Young's modulus as a selection criterion for crystals that contain nitrogen

A Young's modulus of 174.51 GPa, within 10.00 GPa, is the target of this search among 12 crystals that contain nitrogen. For each candidate, the Young's modulus is obtained from a separate PET-OMAD-S calculation in UPET.

For each candidate, the formation energy obtained in earlier calculations is shown below.

```
candidate,formation energy (eV/atom)
Hf2Nb5N7 (C2/m),-1.4108
W3MoN4 (P-6m2),-0.3637
GaAlN2 (P4/mmm),-0.7601
Zr3Hf2VN6 (P3m1),-1.7539
Pt4As7N (R3),-0.2806
SiGeSnN4 (I2_12_12_1),-0.3599
YSc2InN4 (I4/mmm),-1.3944
HgGeAsN (P3m1),0.3454
YGaIn2N4 (I4/mmm),-0.3924
B5P3N2 (Imm2),-0.4364
Zr2HfCN2 (P3m1),-1.6808
MgCu2N2 (P-3m1),0.1395
```

Earlier results for crystals that contain nitrogen show that those with a higher formation energy mostly have a lower Young's modulus. This is used to guide the choice of candidates. The calculation of MgCu2N2 is carried out first and gives 123.64 GPa. The last result falls short of the target. A candidate with a lower formation energy is therefore calculated: Pt4As7N (-0.2806 eV/atom), which yields 181.48 GPa. With this result inside the tolerance, the crystal is identified as the one sought, after two runs.